The question is at which biaxial strain in the (001) plane the band gap of SrClF (P4/nmm) comes to 5.783 eV, within 0.010 eV. The runs use PBEsol in Quantum ESPRESSO. Runs are possible only at -2.4, -1.2, 0, +1.2 and +2.4 %.

The first run, at 0 %, gives 5.727 eV.

The value so far is too low. A second run follows at +1.2 %, to see which way to go. Result: 5.776 eV.

This is within the tolerance. The search ends.